The task: find, among 9 films that contain oxygen, a crystal whose ionisation energy comes within 0.100 eV of 4.666 eV. SIESTA 5.4.2 computes one candidate after the other with PBE+U. The atomic positions and cell shapes are relaxed beforehand with PBEsol.

From earlier calculations, the band gap of each candidate is known. The values are as follows.

```json
[
  {"candidate": "ZrTiO4(010)", "crystal structure": "P2_1/m", "film": "5.8 Å", "band gap (eV)": 4.242},
  {"candidate": "HfTiO4(001)", "crystal structure": "C2/m", "film": "14.5 Å", "band gap (eV)": 3.339},
  {"candidate": "TiGeO4(010)", "crystal structure": "Cmmm", "film": "9.6 Å", "band gap (eV)": 1.125},
  {"candidate": "TiO2(001)", "crystal structure": "–", "film": "12 Å, O at the surface", "band gap (eV)": 1.815},
  {"candidate": "V2O5(010)", "crystal structure": "Pmmn", "film": "11.5 Å", "band gap (eV)": 1.514},
  {"candidate": "LiCoO2(11-20)", "crystal structure": "P6_3mc", "film": "7.0 Å", "band gap (eV)": 0.439},
  {"candidate": "AlCoO3(11-20)", "crystal structure": "R-3", "film": "7.2 Å", "band gap (eV)": 0.698},
  {"candidate": "Ti5Se2O8(001)", "crystal structure": "–", "film": "12 Å, Se at the surface", "band gap (eV)": 0.747},
  {"candidate": "NaCoO2(11-20)", "crystal structure": "R-3m", "film": "5.8 Å", "band gap (eV)": 0.883}
]
```

Among films that contain oxygen, a larger band gap mostly goes with a higher ionisation energy, according to earlier results. The search uses this to pick its next candidate.

The first candidate is TiO2(001), and its ionisation energy comes out at 5.682 eV.

That is too high, so we pick a crystal with a smaller band gap: Ti5Se2O8(001), with 0.747 eV. It gives 6.011 eV.

The value for Ti5Se2O8(001) moves the wrong way. Other factors besides the band gap are at work, so we keep searching. To bring the value down, we try LiCoO2(11-20), with a band gap of 0.439 eV, which is smaller. It returns 4.703 eV.

This is the crystal the search is after, found after three runs.